For Ag2O3 (Fdd2), we searched for the share of Ag replaced by In yielding a lattice parameter b of 12.9354 Å within 0.0100 Å, with each run calculated at the r2SCAN+D4 level in the unnamed code. Runs can be carried out only at 0, 8.33, 12.5 and 25 %, with no intermediate settings.

Starting at 0 %, we obtain 12.8911 Å.

With the first run placed at one end of the range of settings and its result too low, all remaining candidates lie on a single side. Among them, 12.5 % comes next, and it gives 12.9579 Å.

The linear estimate based on the last two runs is about 8.3 %, and the closest setting that can be used, 8.33 %, gives 12.9332 Å.

The value is within the tolerance, which ends the search.